Among 16 crystals that contain lanthanum, I searched for one with a minimum direct gap within 0.1 eV of 3.6 eV, calculating the candidates one at a time with PBE in SIESTA 5.4.2.

The following table shows, for every candidate, the formation energy known from earlier calculations.

| candidate | structure | formation energy (eV/atom) |
|---|---|---|
| La2ScAlO6 | I4/m | −3.4317 |
| LaMgScO4 | I4mm | −3.0234 |
| La2ZnNiO6 | R-3 | −2.2960 |
| LaLuY2O6 | Cm | −3.6149 |
| LaSbO4 | Cmc2_1 | −2.2110 |
| RbLaSeO | Pmm2 | −2.0879 |
| LaScF6 | P2/m | −4.0016 |
| BaLiLaHf3O9 | P3m1 | −3.2887 |
| LaNbSi2O8 | I-4m2 | −2.7028 |
| LiLaMo2O8 | I-4 | −2.5475 |
| Na3CaLaSe4 | P-43m | −1.3777 |
| SrLaScO4 | I4mm | −3.3816 |
| La4SeSO4 | P2/m | −3.1973 |
| SrLaTlWO6 | F-43m | −2.4767 |
| La5YO9 | P3m1 | −3.4912 |
| LaLuTa2O8 | P2 | −3.2468 |

For crystals that contain lanthanum, earlier results indicate that a higher formation energy mostly goes with a smaller value of minimum direct gap, and I chose the candidates with this in mind. My first calculation was for LaMgScO4. The result is 3.0 eV. That is too low, so I turned next to a crystal with a lower formation energy: La2ScAlO6, whose formation energy is −3.4317 eV/atom. It gives 3.5 eV. This crystal meets the target of 3.6 eV, and I ended the search here.